The aim is to find the biaxial strain in the (110) plane at which HfCoNiSi2 (I-4m2) has a mean nearest-neighbour distance of 2.3798 Å, to within 0.0010 Å. Calculations use PET-OMat-S in UPET. Calculations can be done at 0, +1.2, +2.4 and +3.6 % only.

We start at +3.6 %. The result is 2.4028 Å. So far the value is too high. We know that stretching a crystal usually moves its atoms apart. The search therefore moves to +2.4 % and obtains 2.3942 Å. From a straight line through the last two points, the target lies at about +0.4 %. The run at 0 % gives 2.3797 Å. The target is met within the tolerance, and the search is complete.

All runs described above are listed here in order.

```
strain (%)  mean nearest-neighbour distance (Å)
3.6                                      2.4028
2.4                                      2.3942
0                                        2.3797
```